Matching a target static permittivity within crystals that contain sulfur

Using PBEsol in VASP 6.6.1, the static permittivity was computed candidate by candidate to find, among 10 crystals that contain sulfur, one at 8.1 within 0.3.

The band gap of each candidate, known from earlier calculations, is listed below.

| candidate | structure | band gap (eV) |
|---|---|---|
| AlAgSiS4 | I-4 | 2.79 |
| Na2In2SeS3 | Cm | 1.39 |
| CaS | rock salt | 2.16 |
| RbYS2 | R-3m | 2.15 |
| K2SnAs2S6 | P-3 | 1.20 |
| Zn2CdS3 | Cmc2_1 | 1.70 |
| Li6SeS2 | I4/mmm | 2.99 |
| ZrHfSO3 | Pmm2 | 1.52 |
| Mg4Te3S | Cm | 1.81 |
| K4SeS | R-3m | 2.15 |

For crystals that contain sulfur, earlier results indicated that the static permittivity was mostly lower when the band gap was larger. The choice of candidates followed this trend.

For Na2In2SeS3, calculated first, the static permittivity came out as 15.5. The value lay above the target, and the search moved to a larger band gap. The candidate CaS, with a band gap of 2.16 eV, gave 11.6. Drawing a straight line through the last two results gave an estimated band gap of about 2.85 eV. The closest remaining candidate was AlAgSiS4, with 2.79 eV, which gave 8.0. The search among crystals ended here, as this candidate matched the target within the tolerance.